# The volume per atom of Pd2GeSn (Pmn2_1) as a function of strain along [100] under uniaxial stress: search for the target value

The strain along [100] under uniaxial stress at which the volume per atom of Pd2GeSn (Pmn2_1) reaches 18.79 Å³ within 0.01 Å³ is sought. It is determined by rVV10 calculations with VASP. Results can be obtained at -3, -2, -1 and 0 % and at no intermediate or additional settings.

The calculation at 0 % yields 18.88 Å³.
It is known that stretching a crystal usually gives it more volume. With the current value too high, -1 % was therefore chosen next, and 18.85 Å³ was obtained.
Linear estimation from the last two runs gives about -3.0 %. The run is made at -3 %, the closest available, with the result 18.79 Å³.
This result lies within the tolerance of the target value, so no further runs were made.